Problem: from 11 crystals that contain gold, find a crystal with a density of 17.85 g/cm³ (tolerance 0.40 g/cm³). The density is computed with PET-OMAD-S in UPET for one candidate at a time.

The following table gives the known mean atomic mass of every candidate.

```
candidate    structure  mean atomic mass (u)
Au2Ge      cubic Laves                   156
LaAuSb2         P4/nmm                   145
Mg5Au              R32                    53
BaAuSF          P4/nmm                    96
AlAuSe2          I-42d                    95
AgAu6             C2/m                   184
LiAu         CsCl type                   102
GaAu2Si2B        P-6m2                    88
AgAuSn             R3m                   141
InAgAu2           P3m1                   154
AgAuHg2           Pmm2                   177
```

For crystals that contain gold, earlier results indicate that a higher mean atomic mass mostly goes with a higher density. The search uses this relation.

We start with GaAu2Si2B, which gives 9.13 g/cm³. A candidate with a higher mean atomic mass should bring the value up. The next one is AgAuHg2, whose mean atomic mass is 177 u, and it gives 15.69 g/cm³. The last value is too low. Choosing a higher mean atomic mass leads to AgAu6, with a mean atomic mass of 184 u, which gives 18.11 g/cm³. With a result this close to 17.85 g/cm³, this crystal is the one looked for, and the search is complete.